# Number of layers and the ionisation energy of GaS (P-6m2)

The target is an ionisation energy of 5.961 eV for GaS (P-6m2), within 0.030 eV. To find the number of layers that gives it, runs with r2SCAN+D3(BJ) in GPAW were made. Structural relaxation preceded the calculations and was done with PBE+D3(BJ). Runs are restricted to 1, 2, 3 and 4 layers, and no intermediate settings can be computed.

The first run, at 2 layers, gives 6.236 eV.

One run leaves the direction open, and the value is too high. The second run, at 4 layers, gives 5.956 eV. This lies within the tolerance, and the search ends here.